Searching crystals of space group Cm that contain phosphorus for a chosen minimum optical phonon frequency

The task: find, among 10 crystals of space group Cm that contain phosphorus, a crystal whose minimum optical phonon frequency equals 31 cm⁻¹ to within 3 cm⁻¹. PET-MAD-S 1.6 calculations in UPET 0.3.1 handle one candidate at a time. From earlier calculations we already know the volume per atom of every candidate. The table collects these values.

\begin{tabular}{lr}
\hline
candidate & volume per atom (Å³) \\
\hline
In4BiSbP2 & 30.8 \\
Sc3GaP4 & 24.6 \\
GaIn2Sb2P & 29.5 \\
Ga6Sb3As2P & 25.3 \\
Al5SbAs3P & 23.6 \\
SrHfP6 & 19.4 \\
WMoP3N & 13.5 \\
In3SbAsP & 29.4 \\
TaWMoP3 & 14.9 \\
In8AsP7 & 26.0 \\
\hline
\end{tabular}

Among crystals of space group Cm that contain phosphorus, a larger volume per atom mostly goes with a lower minimum optical phonon frequency, according to earlier results. This guides our choice of candidates.

The first candidate is In8AsP7, and its minimum optical phonon frequency comes out as 51 cm⁻¹. That is too high, so we take a crystal with a larger volume per atom: GaIn2Sb2P, with 29.5 Å³. It gives 52 cm⁻¹. GaIn2Sb2P goes against the rule of thumb and moves away from the target. The volume per atom alone does not decide, and we go on. We need a larger volume per atom and take In4BiSbP2, with 30.8 Å³. It returns 31 cm⁻¹. With this the target 31 cm⁻¹ is reached, and this crystal is our answer. The search uses three runs.